Let us find the share of Na replaced by Li at which Na2CrO4 (Cmcm) reaches a lattice parameter c of 6.25 Å, to within 0.03 Å. We try settings one at a time, calculating each with VASP at the PBEsol level. Only the settings 0, 25, 50, 75 and 100 % are open to us, so we work with these.

Run one is at 75 % and yields 6.32 Å. We are above the target and need a second point to find the direction. At 25 %, the result is 6.83 Å. That step was in the wrong direction, so we try 100 % instead. It gives 6.24 Å. That is within the tolerance of the target, so no further runs are needed.